We searched for the share of Se replaced by Te that brings the volume per atom of MgSe (rock salt) to 26.27 Å³ within 0.30 Å³, using r2SCAN in the unnamed code. The possible settings are 0, 16.7, 66.7, 83.3 and 100 %, and no others.

At 83.3 %, the starting value is 25.35 Å³. The value is too low. With only one point, the direction is unclear, so we try 16.7 %, which gives 21.47 Å³. A straight line through the last two runs reaches the target near 99 %. The nearest available setting, 100 %, gives 26.32 Å³. That meets the target: 100 % gives 26.32 Å³, after three runs.